This memo describes a search for the biaxial strain in the (001) plane at which C (diamond) has a strain normal to the plane of 0.555 %, within 0.050 %. Each run is a calculation with r2SCAN+D3(BJ) in VASP. The available settings are limited to -2.4, -1.2, +1.2 and +2.4 %, and no runs are possible between or beyond them.

The first run, at +2.4 %, gives -0.527 %. So far the result is too low. It is known that a crystal that is stretched in a plane usually gets thinner across it, and this points to -1.2 % as the next setting. That run gives 0.262 %.

Drawing a straight line through the last two results gives about -2.5 % for the target. The closest setting that can be run is -2.4 %. It gives 0.537 %. The value falls within the tolerance of the target, which completes the search in three runs.

For reference, all runs are collected in the following table in the order they were made.

```
strain (%)  normal strain (%)
2.4                    -0.527
-1.2                    0.262
-2.4                    0.537
```